Calculations with PET-OMat-S in UPET were used to find the biaxial strain in the (001) plane at which HfNi2Si2 (I4/mmm) attains a mean nearest-neighbour distance of 2.3854 Å, within 0.0007 Å. No settings other than -1.6, -0.8, 0, +0.8 and +1.6 % can be used in the calculations.

A first run was made at 0 % and gave 2.3870 Å. The result up to this point was too high. This, together with the fact that stretching a crystal usually moves its atoms apart, led to -1.6 % being calculated next, and 2.3804 Å was obtained. The results at -1.6 % and 0 % bracket the target. At -0.8 %, between them, 2.3837 Å was obtained. Between -0.8 % and 0 %, two neighbouring settings, the target of 2.3854 Å is passed, but neither result lies within the tolerance. The nearer one belongs to 0 % and amounts to 2.3870 Å. On a straight line between the two, the target would be reached at about -0.39 %.